# Single layers: selection by electron affinity

Which of 11 single layers has an electron affinity of 1.205 eV, within 0.090 eV? To answer this, the electron affinity is computed with r2SCAN, using VASP 6.6.1, for one candidate at a time. The atomic positions and cell shapes were optimized in advance with another method, r2SCAN+D3(BJ).

The table below lists the band gap of each candidate, taken from earlier calculations.

```
candidate    band gap (eV)
SnH4N2F2              4.34
AlSe                  1.94
GaIn5Te3Se3           1.90
Sb2Te3                0.94
GeAsSe                2.25
WMoTe4                1.17
GaSe                  2.06
AlClO                 6.96
WS3                   1.29
BiSb5Te9              0.93
InSe                  2.07
```

Earlier results for single layers show that those with a larger band gap mostly have a smaller electron affinity. This guides the choice of candidates. The first calculation is made for Sb2Te3 and yields 4.149 eV. The value exceeds the target. The next choice is AlClO, which has a larger band gap of 6.96 eV, and the calculation gives 1.261 eV. That result is within the tolerance, so this is the crystal that was sought.